### Exercise: adjusting the pressure to set the volume per atom of YGa2N3 (Cm)

For YGa2N3 (Cm), which pressure gives a volume per atom of 13.513 Å³, to within 0.040 Å³? Calculations with PBE, run in SIESTA 5.4.2, will tell us. The set of available settings is limited to 0, 2.5, 5 and 7.5 GPa.

At 2.5 GPa, the first calculation gives 13.779 Å³.

Our value is too high. It is known that pressure lowers the volume per atom, so the search continues with 5 GPa. This gives 13.531 Å³. The target of 13.513 Å³ is met within the tolerance, and the search ends here.